# Which of the crystals that contain tin meets the elastic constant C33 target

Target: an elastic constant C33 of 227.27 GPa, within 5.00 GPa, among 12 crystals that contain tin. Calculations run one candidate at a time, with SevenNet-l3i5 in SevenNet 0.13.0.

Each candidate and its mean nearest-neighbour distance, computed earlier:

```
candidate          mean nearest-neighbour distance (Å)
Cu6AuSn (P4/mmm)                                  2.69
Si7Sn9 (P3m1)                                     2.61
ZnCuSn2O6 (R3)                                    2.06
MgSnN2 (P3m1)                                     2.07
SnPbSeO2 (P4/mmm)                                 2.39
SiGeSn2 (P3m1)                                    2.60
Sn3N4 (P6_3/m)                                    2.06
ZrSnO3 (R3m)                                      2.10
Li2SnTeO6 (R3)                                    1.97
Si2Sn3C (I-4m2)                                   2.44
HfGe3Sn4 (P3m1)                                   2.64
Si4SnC5 (I-4)                                     1.93
```

Among crystals that contain tin, a larger mean nearest-neighbour distance has mostly gone with a lower elastic constant C33 in earlier results, so that guides which candidate to try.

Starting with SnPbSeO2: 109.29 GPa.

That is below the target, so the next candidate should have a smaller mean nearest-neighbour distance: Si4SnC5, whose mean nearest-neighbour distance is 1.93 Å. It gives 287.40 GPa.

A straight line through the last two results puts the target at a mean nearest-neighbour distance of about 2.09 Å. Of those left, ZrSnO3 comes nearest (2.10 Å) and gives 133.33 GPa.

Linear estimate from the last two results: a mean nearest-neighbour distance of about 2.00 Å. Next is Li2SnTeO6 (1.97 Å), the closest left, with 226.38 GPa.

This is the crystal sought, and the search ends.